We search 12 crystals of space group Fm-3m that contain palladium for a formation energy of −0.1733 eV/atom, within 0.0200 eV/atom, calculating one candidate after another with PET-OMat-S in UPET.

Here is the mean nearest-neighbour distance of each candidate, as found in earlier calculations.

<table>
<tr><th>candidate</th><th>mean nearest-neighbour distance (Å)</th></tr>
<tr><td>Fe3Pd</td><td>2.56</td></tr>
<tr><td>Pd7Sb</td><td>2.82</td></tr>
<tr><td>Au7Pd</td><td>2.92</td></tr>
<tr><td>Cu6PdPt</td><td>2.63</td></tr>
<tr><td>Ni3Pd</td><td>2.50</td></tr>
<tr><td>InPd6Sn</td><td>2.86</td></tr>
<tr><td>Pd7W</td><td>2.78</td></tr>
<tr><td>AlPd7</td><td>2.77</td></tr>
<tr><td>MnFePd6</td><td>2.76</td></tr>
<tr><td>PdPt3</td><td>2.73</td></tr>
<tr><td>Co3Pd</td><td>2.52</td></tr>
<tr><td>Cu7Pd</td><td>2.59</td></tr>
</table>

In earlier results for crystals of space group Fm-3m that contain palladium, the formation energy was mostly lower where the mean nearest-neighbour distance was larger. This tells us which candidate to try next.

For AlPd7, the first candidate, the formation energy is −0.3212 eV/atom. That is too low, so the next pick has a smaller mean nearest-neighbour distance: Cu6PdPt, at 2.63 Å. It gives −0.1316 eV/atom. That is too high, so the next pick has a larger mean nearest-neighbour distance: PdPt3, at 2.73 Å. It gives 0.0483 eV/atom. Against the rule of thumb, PdPt3 landed further from the target. The mean nearest-neighbour distance clearly is not the whole story, so we keep going. Since that is too high, we choose MnFePd6, with a larger mean nearest-neighbour distance of 2.76 Å, and obtain −0.1826 eV/atom. That matches the target −0.1733 eV/atom within the tolerance, so this is the crystal we wanted.